I looked for the biaxial strain in the (100) plane at which the in-plane stress of GaInSbP (Pmm2) reaches -2.5 GPa, within 0.3 GPa, by calculating it with PBE in GPAW. Only -2.4, -1.2, +1.2 and +2.4 % can be used as settings.

At +1.2 %, the first calculation yields 1.3 GPa. At this point the result was too high. It is known that more stretching needs more tensile stress, so the next run used -2.4 % and gave -2.7 GPa. With -2.7 GPa at -2.4 %, the target is met after two runs.